# Matching a desired transverse speed of sound within a set of crystals that contain gallium

Which of 13 crystals that contain gallium has a transverse speed of sound of 2.53 km/s, within 0.06 km/s? We answer this by calculating candidates one by one with PET-MAD-S 1.6 in UPET. The following table gives the volume per atom of the candidates, as found in earlier calculations.

\begin{tabular}{lr}
\hline
candidate & volume per atom (Å³) \\
\hline
La3Ga2InPt3 (Amm2) & 22.599 \\
Al2Ga2SbAs3 (Amm2) & 24.409 \\
GaAl3As4 (P-43m) & 22.902 \\
ScGa2In3N6 (Cm) & 13.915 \\
AlGa3Sb2N2 (Cm) & 18.347 \\
GaCuTeSe (P3m1) & 24.683 \\
Al2GaIn2P5 (R3m) & 22.486 \\
ScGa4In3N8 (P1) & 13.248 \\
Al2GaBN4 (I-42m) & 9.329 \\
Ga5As4P (I-4m2) & 22.281 \\
AlGaTeS2 (P4\_3) & 25.837 \\
AlGaRh2 (R-3m) & 13.341 \\
GaInO3 (P6\_3/mmc) & 11.492 \\
\hline
\end{tabular}

In earlier results for crystals that contain gallium, the volume per atom and the transverse speed of sound mostly move in opposite directions, those with a larger volume per atom having a lower transverse speed of sound. We follow this trend in choosing. Starting with ScGa2In3N6, we obtain 3.27 km/s. The result is too high. Following the rule of thumb, we pick AlGa3Sb2N2, which has a larger volume per atom of 18.347 Å³, and obtain 2.61 km/s. Being above the target, this points to a larger volume per atom, so we try Ga5As4P at 22.281 Å³. It yields 2.88 km/s. Here the rule of thumb fails: Ga5As4P lies further from the target, which shows that the volume per atom is not the only factor. Since the result is too high, we move to Al2Ga2SbAs3, whose volume per atom of 24.409 Å³ is larger. Its result is 2.81 km/s. This is too high, so we turn to a crystal with a larger volume per atom: AlGaTeS2, with 25.837 Å³. It gives 2.50 km/s. The result agrees with 2.53 km/s within the tolerance, so this is the crystal that was sought.